Among 12 crystals that contain scandium, we look for one whose band gap is 3.91 eV, allowing 0.20 eV. Each candidate's band gap is calculated in turn using PBE in FLEUR. Before these calculations, the structures were relaxed with PBEsol, which is not the method used for the values themselves. The following list gives the known mean atomic mass for all candidates.

```
candidate   structure  mean atomic mass (u)
YSc2In2N5        Immm                 47.85
ScTi3Ru4        Im-3m                 74.10
YScInN3          Cmmm                 48.45
CaScFe4         F-43m                 51.40
Na2ScInO4       P-3m1                 33.72
Cs2LiScCl6       R-3m                 53.04
Sc2ZnSi        P4/mmm                 45.84
Na2LiScF6       Fm-3m                 21.19
Sc3TlN          Pm-3m                 70.65
CuScO2           R-3m                 35.12
MgSc2O4        spinel                 25.46
Y2ScGaN4         P2/m                 43.56
```

Within crystals that contain scandium, those with a higher mean atomic mass have in earlier results mostly shown a smaller band gap, so the mean atomic mass serves as a guide when choosing among the candidates.

For the first candidate, ScTi3Ru4, the calculation gives 0.00 eV. The value is too low. A lower mean atomic mass should help, so we take Y2ScGaN4, whose mean atomic mass is 43.56 u, and obtain 0.51 eV. Since the result is below the target, we turn to a crystal with a lower mean atomic mass, namely Na2LiScF6 (21.19 u). It gives 6.24 eV. The linear estimate from the last two results is a mean atomic mass of roughly 30.29 u. Among those left, Na2ScInO4, at 33.72 u, is nearest, and its calculation gives 1.31 eV. Drawing a straight line through the last two results, we expect the target near a mean atomic mass of 27.11 u. The closest remaining candidate is MgSc2O4 (25.46 u), which yields 3.94 eV. This is the crystal we were looking for, so the search ends here after five runs.